**The minimum direct gap across crystals that contain gallium and how to hit a target**

Using SIESTA 5.4.2 with AM05, we calculate the minimum direct gap of 14 crystals that contain gallium one at a time until one comes within 0.1 eV of 0.8 eV. All calculations start from structures that had already been relaxed with PBEsol. The candidates and their known mean atomic mass are as follows.

| candidate | structure | mean atomic mass (u) |
|---|---|---|
| AlGaIn2P4 | I-4 | 56.28 |
| GaAl3N4 | I-42m | 25.84 |
| ScAl2GaN4 | Cm | 28.08 |
| ScAlGaInO6 | R3 | 35.25 |
| GaAlN2 | P3m1 | 31.18 |
| ScGaO3 | P6_3/mmc | 32.54 |
| AlGa6As4P3 | R3m | 59.85 |
| BaAlGaBr2O3 | P-62c | 55.23 |
| Y2GaN3 | P3m1 | 48.26 |
| ScAl6GaN8 | C2/m | 24.29 |
| AlGaO3 | C2/m | 28.94 |
| Ga3In2As5 | C2 | 81.34 |
| AlGa3In2As6 | P3m1 | 76.28 |
| ScGaN2 | Pmn2_1 | 35.67 |

Looking at earlier results for crystals that contain gallium, a higher mean atomic mass usually comes with a smaller minimum direct gap. The search makes use of this.

Starting with ScAlGaInO6, the calculation gives 3.1 eV. The last result is too high, which points to a crystal with a higher mean atomic mass. For AlGa3In2As6, with 76.28 u, we get 0.2 eV. The value falls short, so we move to AlGaIn2P4, with a lower mean atomic mass of 56.28 u, and obtain 1.6 eV. That is too high, so we turn to a crystal with a higher mean atomic mass: AlGa6As4P3, whose mean atomic mass is 59.85 u. It gives 1.1 eV. No untried candidate has a mean atomic mass between 59.85 u and 76.28 u, which is where the results so far and the search rule place the wanted crystal. The search therefore ends here without a hit, with AlGa6As4P3 closest at 1.1 eV.